This section describes a search for the pressure at which the calculated band gap of GeCl3 (R-3) equals 6.944 eV within 0.020 eV. All runs used evGW0@r2SCAN as implemented in VASP 6.6.1. Prior to these calculations, the geometries were optimised with HSE06+D3. Runs are available at 0, 1, 2, 3 and 4 GPa and at no other settings.

We began at 0 GPa, which yields 7.132 eV.

Since the first run was made at an extreme setting and the value obtained was too high, the remaining settings all lie on one side. Of these, 1 GPa is the next, and it gives 6.933 eV.

This lies within the tolerance, and the search ends here.

Interpolation between the calculated points suggests that exactly 6.944 eV corresponds to approximately 0.94 GPa.